# A search among crystals that contain titanium for a given formation energy

The search covers 12 crystals that contain titanium, with a formation energy of -0.920 eV/atom, within 0.040 eV/atom, as the aim. One candidate at a time is calculated with PET-OMat-S in UPET.

The volume per atom of each candidate, known from earlier calculations, is listed below.

| candidate | structure | volume per atom (Å³) |
|---|---|---|
| SrTiBePb2 | P4/nmm | 24.895 |
| TiAl4Mo | F222 | 15.939 |
| TiAlCoIr | P4mm | 13.558 |
| TiTaCN | Pmm2 | 10.796 |
| TiWN2 | Pmm2 | 9.995 |
| Ti2Fe4SnC | P4/mmm | 11.889 |
| Ti3CrMo2N6 | P-6 | 10.308 |
| ZrTiCo4Si4 | C2/m | 13.212 |
| TiAl2 | fluorite | 19.902 |
| ZrHfTi2Si8 | C222 | 15.399 |
| Ti2InW | P4/mmm | 17.731 |
| Ti2SnP | P6_3/mmc | 18.128 |

Earlier results for crystals that contain titanium show that those with a larger volume per atom mostly have a higher formation energy. The choice of candidate follows this rule.

The first candidate is TiTaCN, with a formation energy of -0.759 eV/atom. Since the result lies above the target, the next candidate should have a smaller volume per atom. The choice is TiWN2 (9.995 Å³), giving -1.063 eV/atom. This result is too low, so a crystal with a larger volume per atom is taken next: Ti3CrMo2N6, with a volume per atom of 10.308 Å³. It gives -0.901 eV/atom. With this value inside the tolerance, the search is complete after three runs.